Reaching a target mean nearest-neighbour distance in HfTaNb2N4 (P2/m) by adjusting the pressure

This section asks what pressure brings the mean nearest-neighbour distance of HfTaNb2N4 (P2/m) to 2.170 Å. A tolerance of 0.001 Å applies, and the calculations use LDA in VASP 6.6.1. Calculations are available only at 0, 2.5, 5 and 10 GPa.

The initial run is made at 0 GPa and gives 2.179 Å. The value so far is too high. It is known that pressure usually brings the atoms closer together. The next run therefore uses 2.5 GPa, which gives 2.175 Å. Fitting a straight line through the last two runs suggests about 5.6 GPa. At 5 GPa, the nearest available setting, the value is 2.170 Å. The target of 2.170 Å is thus met within the tolerance. The search ends after three runs.